The task is to pick from 10 crystals of three elements the one whose effective hole mass comes within 0.04 mₑ of 0.45 mₑ. Calculations with PBE in VASP are run for one candidate at a time. The table below lists, for each candidate, the band gap obtained in earlier calculations.

| candidate | band gap (eV) |
|---|---|
| NaYbS2 (R-3m) | 2.382 |
| YGaO3 (R-3c) | 3.710 |
| Al2SbAs (Pca2_1) | 1.207 |
| YAl3N4 (Cmmm) | 1.754 |
| MgCd4S5 (R3m) | 1.300 |
| Na4LiBr5 (I4/mmm) | 4.066 |
| LiAuO (Fddd) | 0.723 |
| Cs6ZnSe4 (P6_3mc) | 1.459 |
| B6As5N (P31m) | 0.920 |
| Pb2Br2O (Cmmm) | 1.117 |

For crystals of three elements, earlier results indicate that band gap and effective hole mass mostly rise together: those with a larger band gap tend to have a larger effective hole mass. We let this steer the search.

The search opens with B6As5N, whose effective hole mass is 0.34 mₑ. We are below the target and therefore move to a larger band gap. For Al2SbAs, at 1.207 eV, we find 0.23 mₑ. The step to Al2SbAs went against the rule of thumb and away from the target. The band gap alone does not settle the matter, so we go on. We are below the target and therefore move to a larger band gap. For YAl3N4, at 1.754 eV, we find 0.46 mₑ. We have therefore found the crystal we were looking for, after three runs in total.